**Tuning the volume per atom of Ag4I3Cl (P3m1) through the strain along [11-20] under uniaxial stress**

The aim of this part of the work was to locate the strain along [11-20] under uniaxial stress for which the volume per atom of Ag4I3Cl (P3m1) equals 30.01 Å³ within a tolerance of 0.01 Å³. The calculations were carried out with PET-MAD-S 1.6+D3(BJ) in UPET. Since runs are possible only at -1, 0, +1 and +2 %, the answer is restricted to these values.

We began at +2 %, where the calculation yields 30.19 Å³.
It is known that stretching a crystal usually gives it more volume. As the current result was too high, this pointed to 0 % as the next setting, and the run there gave 30.10 Å³.
Although the change went the right way, it was too small, and the next calculation was therefore made further on, at -1 %. It yields 30.02 Å³.
This is close enough to the target of 30.01 Å³ to fall within the tolerance, which ended the search.